The question was what pressure brings the shortest interatomic distance of MgO (rock salt) to 2.043 Å, give or take 0.010 Å. I searched for the answer with r2SCAN in the unnamed code. Runs are possible only at -2, -1, 0, 3, 7, 15, 30, 50, 75 and 100 GPa.

At 3 GPa, the first result was 2.090 Å. The value so far was too high. Since pressure usually brings the atoms closer together, I knew which side to go to, and the next run at 7 GPa gave 2.075 Å. The last two runs, joined by a straight line, point to about 15.5 GPa. I went with 15 GPa, the closest I could do, which gave 2.049 Å. This is close enough to 2.043 Å, and the search ended with that run.